The question is this. At which strain along [110] under uniaxial stress does the volume per atom of AlP (zinc blende) reach 20.71 Å³, within 0.01 Å³? We answer it with calculations using PBEsol in ABINIT 10.8.3. Not every setting can be computed. The runs are limited to -1, 0, +1 and +2 %.

A first calculation at 0 % gives 20.52 Å³. Here the result is too low. Since stretching a crystal usually gives it more volume, we can tell where to look rather than guess. The next run uses +1 %, and it yields 20.62 Å³. Drawing a straight line through the last two results, we expect the target near +1.9 %. We run at +2 %, the closest setting available, and obtain 20.71 Å³. We are now within the tolerance, and the search is complete.